We want to find the biaxial strain in the (010) plane at which SiSn (Fmmm) has a volume per atom of 28.43 Å³, to within 0.06 Å³, using PET-OMat-S in UPET 0.3.1. The calculations can only be carried out at -3.6, -2.4, -1.2 and 0 %, so the answer has to come from among these settings.

At 0 %, the first calculation yields 29.25 Å³.

Our current value is too high. Physics points the way here: stretching a crystal usually gives it more volume. Following that, we moved to -2.4 % and obtained 28.42 Å³.

With that, the result sits within the tolerance of the target, and the search closes after two runs.